## Finding the pressure that gives MgZnO2 (P3m1) a target density

To find the pressure at which MgZnO2 (P3m1) has a density of 4.907 g/cm³ (within 0.030 g/cm³), I ran a series of PBE+D3(BJ) calculations in GPAW. No settings other than 0, 4, 8 and 16 GPa can be used for the runs.

At 0 GPa, the calculation gives 4.218 g/cm³. Because pressure raises the density, and the current value is too low, the appropriate next step is 4 GPa. The run there gives 4.344 g/cm³. Still short of the target, though moving the right way. A run further along, at 16 GPa, gave 4.913 g/cm³. This meets the target within the tolerance. The search is complete after three runs.